The question was which of 13 crystals with the half-Heusler structure would reach a volume per atom of 15.4 Å³, to within 0.4 Å³. To answer it, the volume per atom was calculated for one candidate after another with rSCAN, using GPAW.

Before the search began, the mean atomic mass of each candidate was known. It is given below.

```
candidate	mean atomic mass (u)
ScCuSn	75.74
HfRhSb	134.39
LuAuSn	163.55
LuNiBi	147.55
LiZnSb	64.69
TiNiSn	75.09
ScPtSb	120.60
LiZnN	28.78
LiZnAs	49.08
NiReAs	106.61
ScAgSn	90.51
ScAuSn	120.21
VNiSi	45.91
```

Since earlier results for crystals with the half-Heusler structure mostly paired a higher mean atomic mass with a larger volume per atom, this was used to decide which candidate to try.

1. For the first candidate, LiZnN, the volume per atom was 9.6 Å³.
2. This was too low, so a crystal with a higher mean atomic mass was chosen next: ScAgSn, whose mean atomic mass was 90.51 u. It gave 22.7 Å³.
3. A linear estimate from the last two results placed the target at a mean atomic mass of about 56.11 u. The nearest candidate left was LiZnAs (49.08 u), which gave 17.2 Å³.
4. A linear estimate based on the last two results gave a mean atomic mass of about 35.52 u. The closest remaining candidate, VNiSi at 45.91 u, gave 13.5 Å³.

The search was stopped because no untried candidate had a mean atomic mass between 45.91 u and 49.08 u, which was the range where the results and the search rule placed the wanted crystal. The nearest value found was 17.2 Å³, for LiZnAs.